# Screening crystals of space group I4/mmm for elastic constant C33

Calculations with PET-MAD-S 1.6 in UPET, carried out for one candidate at a time, are used to find which of 8 crystals of space group I4/mmm has an elastic constant C33 of 442.6 GPa within 10.0 GPa.

Earlier calculations give the mean nearest-neighbour distance of each candidate, as listed in the following table.

| candidate | mean nearest-neighbour distance (Å) |
|---|---|
| Sc3InN4 | 2.2437 |
| Sc3AlN4 | 2.1327 |
| Cu2AgAu | 2.6959 |
| SrLaBi | 3.4489 |
| Sc3GaN4 | 2.1919 |
| Zr2HfN3 | 2.2604 |
| Rb2AgPdF6 | 2.2804 |
| TaNb2P3 | 2.4846 |

In earlier work on crystals of space group I4/mmm, crystals with a larger mean nearest-neighbour distance were mostly found to have a lower elastic constant C33. The search uses this tendency to select candidates.

1. The initial calculation, for Rb2AgPdF6, yields 107.4 GPa.
2. This is too low, so a crystal with a smaller mean nearest-neighbour distance is taken next: Sc3AlN4, whose mean nearest-neighbour distance is 2.1327 Å. It gives 441.1 GPa.

This crystal is therefore the one sought, and the search ends.